Finding the pressure at which BeS (zinc blende) reaches a target mean nearest-neighbour distance

We look for the pressure at which BeS (zinc blende) has a mean nearest-neighbour distance of 2.0544 Å. A difference of 0.0030 Å is allowed. The runs use PBE+D4 in VASP. The available settings are 0, 3, 6 and 9 GPa. Runs at any other setting are not possible.

At 0 GPa, the first run gives 2.0906 Å.

With the value too high, and knowing that pressure usually brings the atoms closer together, we choose 3 GPa. This run gives 2.0707 Å.

Fit a straight line to the last two points. It predicts the target at about 5.5 GPa. So we try 6 GPa, which gives 2.0528 Å.

The result lies within the tolerance of the target value. We stop.